## Finding the pressure at which Sc2TiPbO6 (R32) reaches a given volume per atom

A value of the pressure is looked for at which the volume per atom of Sc2TiPbO6 (R32) lies within 0.04 Å³ of 12.48 Å³. The calculations are done in Quantum ESPRESSO with rVV10. It should be kept in mind that runs are possible at 0, 3, 6 and 9 GPa and at no other settings.

The first run is made at 0 GPa, and a value of 13.06 Å³ is obtained. A value that is too high has been obtained. As pressure lowers the volume per atom, the next run is made at 3 GPa. This run yields 12.74 Å³. A linear estimate from the last two runs puts the target at about 5.4 GPa. Since the nearest setting that can be used is 6 GPa, the next run is made there. It gives 12.47 Å³. The target is therefore met within the tolerance, and the search ends here after three runs.